At which biaxial strain in the plane normal to [001] does the pressure of GaN (wurtzite) reach −3.2 GPa, give or take 0.3 GPa? Calculations with PBEsol in the unnamed plane-wave code can answer that. The possible settings are +0.6, +1.2, +1.8, +2.4 and +3 %. Runs at other values are not an option.

A first calculation at +3 % yields −7.6 GPa. Physics gives a clear hint here, since stretching a crystal lowers the pressure in it. As the value so far is too low, the next step is +2.4 %, which yields −6.2 GPa.

The last two runs, joined by a straight line, reach the target at roughly +1.11 %. So the next run is at +1.2 %, the nearest setting available, giving −3.3 GPa. That is close enough, and the search ends.

The following table gathers the runs from start to finish, in the order they were made.

```json
[
  {"strain (%)": 3, "pressure (GPa)": -7.6},
  {"strain (%)": 2.4, "pressure (GPa)": -6.2},
  {"strain (%)": 1.2, "pressure (GPa)": -3.3}
]
```